This entry follows a search among 15 crystals of three elements for a Young's modulus of 245 GPa, to within 7 GPa. Each candidate was calculated in turn with MACE-MPA-0+D3(BJ) in MACE 0.3.16.

Earlier calculations give the following values of mean nearest-neighbour distance for the candidates.

| candidate | structure | mean nearest-neighbour distance (Å) |
|---|---|---|
| Ga2CdO4 | spinel | 2.042 |
| PbGeO3 | R32 | 2.041 |
| TaCuO3 | R-3c | 2.006 |
| Ge2SeS3 | P3m1 | 2.439 |
| Al8Se7S | Cm | 2.417 |
| RbZnCl3 | P6_3/mmc | 2.671 |
| LuYO3 | P3m1 | 2.237 |
| ZrPtS4 | P3m1 | 2.473 |
| Zn3CdSe4 | P-43m | 2.489 |
| MgPbO2 | P4mm | 2.093 |
| WMo3S8 | Imm2 | 2.406 |
| Zn5TeC2 | P-62m | 2.101 |
| In4Te3S | Pm | 2.725 |
| ZrGeO4 | P2_1/c | 1.937 |
| Hf2Se3S | P3m1 | 2.620 |

Earlier results for crystals of three elements show that those with a larger mean nearest-neighbour distance mostly have a lower Young's modulus. This guides the choice of the next candidate.

The search begins with PbGeO3, which gives 110 GPa.

The result lies below the target. We therefore moved to a smaller mean nearest-neighbour distance and tried ZrGeO4 (1.937 Å), which gives 249 GPa.

That settles it: ZrGeO4 gives 249 GPa, close enough to 245 GPa, after two runs.